Aim: find among 8 crystals that contain strontium one whose Fermi velocity is 7.8 ×10⁵ m/s, within 0.1 ×10⁵ m/s. Candidates are run one by one with PBEsol in FLEUR. These runs used structures relaxed previously with r2SCAN. Below, for each candidate, is its mean atomic mass, which is known beforehand.

```
candidate,structure,mean atomic mass (u)
SrZrPI,R3m,84
SrGa2,P6/mmm,76
SrTl,CsCl type,146
SrCd,CsCl type,100
SrMg,CsCl type,56
SrIn,CsCl type,101
SrHg,CsCl type,144
SrMg3,Fm-3m,40
```

As a guide: in earlier results for crystals that contain strontium, a higher mean atomic mass usually came with a higher Fermi velocity.

The calculation for SrHg, the first candidate, gives 6.3 ×10⁵ m/s. That is too low, so a crystal with a higher mean atomic mass is next: SrTl, whose mean atomic mass is 146 u. It gives 7.8 ×10⁵ m/s. This is the crystal we were looking for, so the search stops here.